## Finding the thickness of a film with (0001) faces that gives LiNbO3 (R-3) a target minimum direct gap

Question: at which thickness of a film with (0001) faces does the minimum direct gap of LiNbO3 (R-3) reach 3.953 eV, within 0.001 eV? Calculations with LDA in VASP 6.6.1 answer it. Calculations can be done at 4.6, 9.2, 13.9 and 18.5 Å and at no other settings.

At 9.2 Å, the first run gives 4.013 eV. This is above the target. With a single run the direction is unclear, so 4.6 Å is tried next: 4.074 eV.

The last step moved away from the target, so the search turns to 18.5 Å, on the other side. It gives 3.953 eV. The run at 18.5 Å gives 3.953 eV, which meets the target of 3.953 eV.